Sought: one of 8 crystals of space group P-3m1 with an elastic constant C11 of 396.91 GPa, within 8.00 GPa. Candidates are calculated one at a time with PET-OMAD-S in UPET 0.3.1.

Earlier calculations provide the mean nearest-neighbour distance listed below for each candidate.

```
candidate  mean nearest-neighbour distance (Å)
CaAl2C2                                 2.1774
LiAuSn2                                 2.7347
BaAl2C2                                 2.2776
Tl2PdSi2                                2.6041
Al3AsP2                                 2.5231
ReW2O9                                  1.8782
Cd3Pd2                                  2.7203
SrAl2C2                                 2.2321
```

Among crystals of space group P-3m1, those with a larger mean nearest-neighbour distance have mostly had a lower elastic constant C11 in earlier results, and the search uses this.

Starting with CaAl2C2 gives an elastic constant C11 of 282.98 GPa. The result lies below the target, so ReW2O9 is tried next, as its mean nearest-neighbour distance is smaller (1.8782 Å). It gives 398.00 GPa. That is close enough to the target, and this crystal is the one looked for.